Among 10 crystals that contain antimony, I looked for one with a transverse speed of sound of 2.38 km/s, within 0.04 km/s, calculating one at a time with PBEsol in the unnamed plane-wave code.

The table below collects the volume per atom of the candidates from earlier calculations.

| candidate | structure | volume per atom (Å³) |
|---|---|---|
| Al2Ga2Sb3As | Cm | 27.197 |
| In6SbAs5 | P3m1 | 29.246 |
| Al3Ga3SbAs5 | P3m1 | 23.715 |
| GaIn2SbAs2 | I-4m2 | 28.266 |
| Zr6ZnSb2 | P-62m | 21.254 |
| Li7SbO6 | R3 | 9.232 |
| Al3Sb2As | P3m1 | 26.987 |
| BaSrMg4Sb4 | P2/m | 30.614 |
| Mg2Bi3SbO12 | Cmm2 | 12.448 |
| BaZnPdSb2 | P4/nmm | 24.383 |

Earlier results for crystals that contain antimony show that those with a larger volume per atom mostly have a lower transverse speed of sound, so I used that to guide the choice. Zr6ZnSb2 came first and gave 2.96 km/s. That is too high, so the next candidate needed a larger volume per atom: GaIn2SbAs2, with 28.266 Å³. It gave 2.15 km/s. A linear estimate from the last two results gives a volume per atom of about 26.275 Å³. The nearest candidate still left was Al3Sb2As (26.987 Å³), which gave 2.73 km/s. Since the result was too high, I moved to a crystal with a larger volume per atom, Al2Ga2Sb3As (27.197 Å³), and got 2.59 km/s. The search has come to an end without a match. Going by the results so far and the rule that guided the search, the crystal we want should have a volume per atom between 27.197 Å³ and 28.266 Å³, but none of the untried candidates falls in that range. The closest I got was Al2Ga2Sb3As, at 2.59 km/s.